## Picking one of the crystals of space group Cm by its minimum direct gap

Among 10 crystals of space group Cm, which one has a minimum direct gap close to 3.5 eV? We accept anything within 0.1 eV. Each run is an r2SCAN calculation in VASP 6.6.1. All structures had already been relaxed with PBE. The values here were calculated on those structures. Each candidate comes with a known mean atomic mass. The table shows these values.

| candidate | mean atomic mass (u) |
|---|---|
| KScCd2F8 | 38 |
| AlIn2As2P | 73 |
| Ga7InAs7P | 72 |
| ScAlO3 | 24 |
| MgSnBi2O6 | 66 |
| YAl3Ga2N6 | 33 |
| Al2GaBN4 | 24 |
| Al3Ga2InN6 | 35 |
| Cd2SeS | 84 |
| AlGa2SbAs2 | 73 |

Earlier results give us a hint for crystals of space group Cm. Those with a higher mean atomic mass mostly have a smaller minimum direct gap. We let this guide the choice. We calculate Ga7InAs7P first and get 0.5 eV. The result is too low, so the next mean atomic mass should be lower. ScAlO3 has 24 u. It gives 4.7 eV. Use the last two results for a linear estimate. It gives a mean atomic mass near 38 u. The best match left is KScCd2F8, at 38 u, which gives 4.3 eV. The last two results define a straight line. That line reaches the target near a mean atomic mass of 66 u. So we take MgSnBi2O6, at 66 u, and get 3.5 eV. That is close enough to the target. This crystal is the one, and it took four runs to find.